The aim is a mean nearest-neighbour distance of 2.923 Å for LuVHg (I4mm), within 0.004 Å, and the biaxial strain in the (010) plane needed for it is determined by calculation (MACE-MPA-0, MACE 0.3.16). Runs are possible at -3, -2, -1 and 0 % and at no other settings.

A first run was made at 0 %, giving 2.984 Å.

The value obtained so far is too high. Since stretching a crystal usually moves its atoms apart, the next run is made with -2 %, which gives 2.925 Å.

As the target is reached within the tolerance, the search is stopped. Two runs were made in all.